Which of the crystals that contain palladium has the wanted maximum zone-centre phonon frequency without LO shift

Among 13 crystals that contain palladium, I searched for one with a maximum zone-centre phonon frequency without LO shift of 166 cm⁻¹, to within 6 cm⁻¹, calculating candidates one by one with rev-vdW-DF2 in CP2K.

Below is the mean nearest-neighbour distance of each candidate, taken from earlier calculations.

| candidate | mean nearest-neighbour distance (Å) |
|---|---|
| YPd3 (Cu3Au type) | 2.9022 |
| Cd3Pd2 (P-3m1) | 2.7650 |
| K2PdCl4 (P4/mmm) | 2.5894 |
| BaPd2P2 (I4/mmm) | 2.6481 |
| TiPd3 (Cu3Au type) | 2.7616 |
| PdTe (NiAs type) | 2.8362 |
| PdPtSi (half-Heusler) | 2.4773 |
| PdTe2 (CdI2 type) | 2.7545 |
| BaPd2Sb2 (P4/mmm) | 2.9386 |
| CsRbPdIBr5 (Imm2) | 2.8209 |
| TaPd3 (Cu3Au type) | 2.7927 |
| LaPd3 (Cu3Au type) | 2.9875 |
| BaPd2P2 (P4/mmm) | 2.6636 |

I rely on a trend seen in earlier results for crystals that contain palladium: those with a larger mean nearest-neighbour distance mostly have a lower maximum zone-centre phonon frequency without LO shift. The first candidate is CsRbPdIBr5, and its maximum zone-centre phonon frequency without LO shift comes out as 243 cm⁻¹. To bring the value down I go to a larger mean nearest-neighbour distance: BaPd2Sb2 at 2.9386 Å gives 175 cm⁻¹. The last two results define a straight line that reaches the target at a mean nearest-neighbour distance of about 2.9542 Å. Of the candidates not yet calculated, LaPd3 (2.9875 Å) is closest, and its result is 161 cm⁻¹. That matches the target of 166 cm⁻¹, so the search ends here after three runs.